### Selecting a crystal with a set electron affinity from single layers

Goal: an electron affinity of 3.2 eV, within 0.1 eV, among 10 single layers. One candidate per run, calculated with PW91 in Quantum ESPRESSO. Geometries were relaxed with r2SCAN in a preceding step. The band gap of every candidate is known from earlier calculations and is listed below.

```
candidate,band gap (eV)
ScTeCl,2.037
GaTeCl,2.356
GeS,1.749
PbBi2Te4,1.002
ZrSeS,0.647
HfSeS,0.775
PbS,1.738
SnS,1.582
Pb3Bi2Sb4Te12,0.833
Zr4TeSe3S4,0.327
```

For single layers, the electron affinity is mostly smaller where the band gap is larger, according to earlier results. The next candidate is chosen on this basis.

The first candidate is PbS, with an electron affinity of 2.8 eV. Since the value is too low, the next candidate is PbBi2Te4, whose band gap is smaller (1.002 eV). Result: 4.5 eV. The linear estimate from the last two results is a band gap of about 1.565 eV. The closest candidate left is SnS, at 1.582 eV, which gives 3.2 eV. The crystal therefore meets the target 3.2 eV, which completes the search.